**Control of density of states near the Fermi level in MoP (WC type) by biaxial strain in the (0001) plane**

The objective is a density of states near the Fermi level of 0.43 states/eV per atom for MoP (WC type), to within 0.01 states/eV per atom, by adjusting the biaxial strain in the (0001) plane. Each run is a PBE calculation in Quantum ESPRESSO. Only the following settings can be evaluated: -2, -1, 0, +1 and +2 %.

The first run, at 0 %, gives 0.41 states/eV per atom. The value is too low, and one run alone does not indicate the direction of change. A second run at −1 % gives 0.39 states/eV per atom. Using a linear estimate from the last two runs, the target lies at about +1.0 %. The nearest available setting, +1 %, gives 0.43 states/eV per atom. The result is close enough to the target, and the search stops after three runs.

For reference, the complete set of runs is tabulated below in the sequence in which they were carried out.

| strain (%) | DOS within 0.2 eV of the Fermi level (states/eV per atom) |
|---|---|
| 0 | 0.41 |
| −1 | 0.39 |
| 1 | 0.43 |